Search for BaZrO3 (cubic perovskite): at what isotropic strain is the band gap equal to 3.05 eV, within 0.01 eV? Each run is a PBE calculation in the unnamed code. Runs are available only at 0, +0.6, +1.2, +1.8, +2.4 and +3 %.

The search starts at 0 %. The result is 3.18 eV. The first run used the setting at the end of the range, and its value was too high. Only settings on one side remain. The next run uses +0.6 % and gives 3.14 eV.

By a straight line through the last two results, the target lies near +1.95 %. So the next run is at +1.8 %. It gives 3.05 eV. This is within the tolerance. The search ends.